We search for the share of C replaced by Ge that brings the formation energy of Sn3C5 (P-43m) to 0.7622 eV/atom, allowing 0.0300 eV/atom, using PET-MAD-S 1.6 in UPET 0.3.1. The available runs cover 0, 40, 60, 80 and 100 % and no other settings.

The search begins at 0 %, which gives 1.1194 eV/atom.

Run one was made at the edge of the available settings. Its value was too high, which leaves settings on one side only. Setting 40 % comes next and gives 0.7491 eV/atom.

The result is close enough to 0.7622 eV/atom, and no further runs are needed.